## Search for the shear strain between [11-20] and [1-100] at which WS2 (R3m) reaches a target mean nearest-neighbour distance

The shear strain between [11-20] and [1-100] at which the mean nearest-neighbour distance of WS2 (R3m) equals 2.393 Å within 0.001 Å is sought. Calculations are carried out with PET-OMat-S+D3(BJ) in UPET 0.3.1. Runs are possible at the following settings only: 0, +1.2, +2.4 and +3.6 %.

A first calculation at +2.4 % yields 2.398 Å.

As the value exceeds the target and the direction of change is not yet known, a further run at +3.6 % is carried out. It yields 2.394 Å. This is within the tolerance around the target of 2.393 Å, and the search is ended after two runs.